# Finding the strain along [0001] under uniaxial stress for a set mean nearest-neighbour distance in LiFe6SiGe3 (R3m)

Runs with PBE in GPAW 26.7.0 determine the strain along [0001] under uniaxial stress at which LiFe6SiGe3 (R3m) has a mean nearest-neighbour distance of 2.4248 Å, within 0.0020 Å. Runs are possible at -3.6, -2.4, -1.2 and 0 % only.

At 0 %, the first calculation gives 2.4418 Å. So far the result is too high, and stretching a crystal usually moves its atoms apart. The next run therefore uses −1.2 % and yields 2.4261 Å. This result is close enough to 2.4248 Å, and the search ends after two runs.